This search looks among 11 crystals of space group C2 for one whose minimum direct gap is 1.22 eV within 0.09 eV, calculating candidates one by one with HSE06 in the unnamed code. The calculations start from structures that had already been relaxed with r2SCAN. For each candidate, the mean atomic mass is already available, as shown in the following table.

| candidate | mean atomic mass (u) |
|---|---|
| Zn3Si2GeP6 | 42.57 |
| AlPSe2S2 | 46.67 |
| GaPSe2S2 | 53.79 |
| ScPSe2S2 | 49.67 |
| InPSe2S2 | 61.31 |
| Li4TiCO6 | 15.30 |
| Cd2Ge2Sb3P | 95.79 |
| AuSnAs | 130.20 |
| Zn2Ge2Sb3P | 84.03 |
| Mg2Ge2Sb3P | 73.77 |
| Mg3Si2GeP6 | 32.30 |

The choice of candidates was guided by earlier results for crystals of space group C2, in which a higher mean atomic mass mostly came with a smaller minimum direct gap.

For the first candidate, Zn3Si2GeP6, the calculation gives 1.46 eV.

The result is above the target, so AlPSe2S2, with a higher mean atomic mass of 46.67 u, is calculated next and gives 2.78 eV.

Against the rule of thumb, the step to AlPSe2S2 moved the result away from the target. The mean atomic mass is therefore not all that matters, and we carry on. With the result too high, the search moves to Mg2Ge2Sb3P, whose mean atomic mass of 73.77 u is higher, and obtains 1.17 eV.

Since this result lies within the tolerance, the crystal is the one sought, and no further candidates were needed.